This search covers 13 crystals that contain zinc and looks for a band gap of 2.7 eV within 0.1 eV, using PBE as implemented in ABINIT for one candidate after another. We did not relax the structures again here. They come from an earlier relaxation with PBEsol.

We have the mean atomic mass for all candidates in hand. Here it is.

```
candidate  structure  mean atomic mass (u)
ZnGeO2        Pmc2_1                  42.5
ZnCrTe2         R-3m                  93.1
Zn2HgTe3       I-4m2                 119.0
ZnCdO2          P3m1                  52.4
ZnCdTe2        P-4m2                 108.2
Zn5SeS4        I-4m2                  53.4
Ti2ZnPd       P4/mmm                  66.9
ZnCoTe2         R-3m                  94.9
ZnCdO2          Cmmm                  52.4
MgZnO2          R-3m                  30.4
CaZnO2          Cmmm                  34.4
ZnHgS2         P-4m2                  82.5
Hf2ZnPd       P4/mmm                 132.2
```

Earlier results for crystals that contain zinc show that those with a higher mean atomic mass mostly have a smaller band gap. We use this to guide the choice among the candidates. For ZnCdO2 (Cmmm), the first candidate, the band gap is 0.2 eV. Too low. The next candidate is CaZnO2, with a lower mean atomic mass of 34.4 u, and it gives 1.9 eV. To bring the value up we choose a lower mean atomic mass: MgZnO2 has 30.4 u and gives 2.7 eV. The result lies within the tolerance, so this crystal is the one we wanted.